At which biaxial strain in the (111) plane does GaCo (CsCl type) have a volume per atom of 11.21 Å³, to within 0.02 Å³? We address this with AM05 calculations in VASP. Calculations could be carried out at -1.5, -0.75, 0, +0.75 and +1.5 % and at no other settings.

We begin at 0 %. The result is 11.42 Å³.

The result so far is too high. It is known that stretching a crystal usually gives it more volume. The next run therefore uses −0.75 %. It gives 11.30 Å³.

Fitting a straight line to the last two runs points to about −1.31 %. We take −1.5 % as the nearest option. The result is 11.20 Å³.

The tolerance is met, and the search stops after three runs.

Each run mentioned so far appears in the table below. Rows follow the order in which the runs were made.

| strain (%) | volume per atom (Å³) |
|---|---|
| 0 | 11.42 |
| −0.75 | 11.30 |
| −1.5 | 11.20 |